Using GPAW 26.7.0 with r2SCAN, we vary the shear strain between [100] and [010] for LuAlO3 (Imma) until its minimum direct gap comes to 5.190 eV, within 0.004 eV. The setting can take the values 0, +1.5, +3 and +4.5 %, and runs at intermediate settings are not possible.

At +1.5 %, the first result is 5.198 eV.
Too high, but a single run does not tell us the direction. At +4.5 % the result is 5.340 eV.
Reversing direction, the run at 0 % returns 5.188 eV.
That meets the target of 5.190 eV within the tolerance. The search ends after three runs.